The question considered here is at which biaxial strain in the (0001) plane the in-plane stress of FeNiPt (P3m1) reaches −4.27 GPa, to within 0.80 GPa. It is answered by calculations with PET-OMat-S in UPET. Calculations can be performed only at the following settings: -2, -1, +1 and +2 %.

Starting at −2 %, one obtains −9.16 GPa. The value obtained so far is too low. Since more stretching needs more tensile stress, the next run is made at +1 %, which gives 3.70 GPa. According to a straight line through the last two points, the target lies at about −0.9 %. Of the available settings, −1 % is nearest. It yields −4.35 GPa. The deviation from the target is within the tolerance, and the search ends here.